Using PBEsol in SIESTA 5.4.2, we look for the biaxial strain in the (0001) plane at which NaLiNb2O6 (R3) has a band gap of 3.10 eV, give or take 0.01 eV. Only the settings -3.6, -2.4, -1.2 and 0 % can be used for runs.

A first run at 0 % yields 3.03 eV. Since the first run already sat at one end of the range and fell short, the search can only continue in one direction. The next run uses -1.2 % and returns 3.07 eV. Fitting a straight line to the last two runs places the target at about -2.1 %. We take -2.4 %, the nearest available setting, which yields 3.10 eV. The result is within the tolerance, which ends the search.